Finding the biaxial strain in the (0001) plane that gives ZrMnO3 (R3c) a chosen mean nearest-neighbour distance

The aim is to find the biaxial strain in the (0001) plane at which ZrMnO3 (R3c) has a mean nearest-neighbour distance of 2.0748 Å, within 0.0009 Å. The runs use r2SCAN in VASP 6.6.1. The possible settings are -0.75, 0, +0.75 and +1.5 %. Values between them were not calculated.

The first run, at 0 %, gives 2.0615 Å. The last result was too low. In general, stretching a crystal usually moves its atoms apart. This led to +0.75 % as the next setting, with a result of 2.0682 Å. A linear estimate from the last two runs puts the target near +1.49 %. The closest setting is +1.5 %, which gives 2.0748 Å. This is close enough to the target. The search took three runs in all.